I looked for the thickness of a film with (10-11) faces at which Mo2N (R-3m) has a work function of 3.718 eV, allowing 0.005 eV either way, and used WC in SIESTA 5.4.2 for every run. The geometries were relaxed with PBEsol in a separate step before I ran these calculations. The settings are limited to 4.9, 7.4, 9.8 and 12.3 Å, so any run has to use one of them.

I began with a run at 9.8 Å and got 3.703 eV.

The value is too low, and one run alone does not show the direction. A second run at 4.9 Å gave 3.997 eV.

Since the target falls between the runs at 4.9 Å and 9.8 Å, I chose 7.4 Å, between the two. It gave 3.716 eV.

Since this lies within the tolerance, no further runs were needed. The search took three runs in total.